Choice of biaxial strain in the (11-20) plane for a target density of ZnS (P6_3mc)

Target: a density of 4.018 g/cm³ for ZnS (P6_3mc), within 0.010 g/cm³. The biaxial strain in the (11-20) plane is varied, and each run is calculated with r2SCAN in VASP 6.6.1. Only the settings -2.4, -1.2, 0, +1.2 and +2.4 % are accessible to the calculations.

A first run at −2.4 % gives 4.253 g/cm³. The result so far is too high. The search continues on the side indicated by the fact that stretching a crystal usually lowers its density, with 0 % giving 4.138 g/cm³.

The last two runs, joined by a straight line, point to about +2.5 %. The nearest setting, +2.4 %, gives 4.018 g/cm³. The result is within tolerance, which ends the search after three runs.